At which pressure does the lattice parameter a of Si8SnC (R3m) reach 3.742 Å, within 0.006 Å? Calculations with r2SCAN in VASP 6.6.1 answer this. The available settings are limited to 0, 3, 6 and 9 GPa.

The first run, at 0 GPa, gives 3.788 Å. The value so far is too high. Since pressure usually shortens the lattice parameters, the next run uses 6 GPa, which gives 3.705 Å. By a straight line through the last two runs, the target lies near 3.3 GPa. At 3 GPa, the nearest available setting, the result is 3.745 Å. The result is within the tolerance, and the search stops.